Which biaxial strain in the (0001) plane gives LiCuS (P6_3/mmc) a band gap of 0.78 eV, within 0.01 eV? We address this with PBE+D3 calculations in CP2K. Calculations are available only at 0, +1, +2 and +3 %.

We begin with 0 %, which gives 0.93 eV. The opening run, at an extreme setting, returns too high a value. This leaves settings on one side only. With +1 %, the result is 0.86 eV.

A linear estimate from the last two runs points to about +2.1 %. We run the closest available setting, +2 %. This yields 0.78 eV. The search is complete after three runs, as this result lies within the tolerance.

The full sequence of runs is summarized below.

| strain (%) | band gap (eV) |
|---|---|
| 0 | 0.93 |
| 1 | 0.86 |
| 2 | 0.78 |